### Identifying a crystal with a prescribed band gap among films that contain scandium

The goal was to identify which of 10 films that contain scandium has a band gap of 1.226 eV to within 0.090 eV. For this purpose, the band gap was calculated with PBEsol in Quantum ESPRESSO, one candidate after another.

The following table gives, for each candidate, the mean nearest-neighbour distance known from earlier calculations.

| candidate | crystal structure | film | mean nearest-neighbour distance (Å) |
|---|---|---|---|
| Sc3AlInN5(010) | Imm2 | 9.0 Å | 2.15 |
| SrScSi2Sn2(010) | Amm2 | 4.2 Å | 2.81 |
| ScZrCu2(110) | P4/mmm | 9.0 Å | 2.64 |
| YSc4N5(110) | I4/m | 5.1 Å | 2.05 |
| ScGa2InO6(10-10) | P-3m1 | 5.7 Å | 1.94 |
| ScZnAlO4(11-20) | R3m | 6.5 Å | 1.88 |
| Sc3Al2N5(110) | C2/m | 11.6 Å | 2.00 |
| ScGaO3(10-10) | P6_3/mmc | 11.4 Å | 1.97 |
| Sc3InN4(110) | P4/mmm | 6.8 Å | 2.19 |
| Sc2AlIn2N5(100) | C2/m | 4.6 Å | 2.07 |

Earlier results for films that contain scandium show that those with a larger mean nearest-neighbour distance mostly have a smaller band gap, and this trend guided the choice among the candidates.

1. The initial calculation, for ScZnAlO4(11-20), gives 2.610 eV.
2. The value exceeds the target, and we therefore selected Sc3InN4(110), whose mean nearest-neighbour distance of 2.19 Å is larger. Its calculation gives 1.195 eV.

Its value matches the target of 1.226 eV within the tolerance, so this is the crystal that was sought.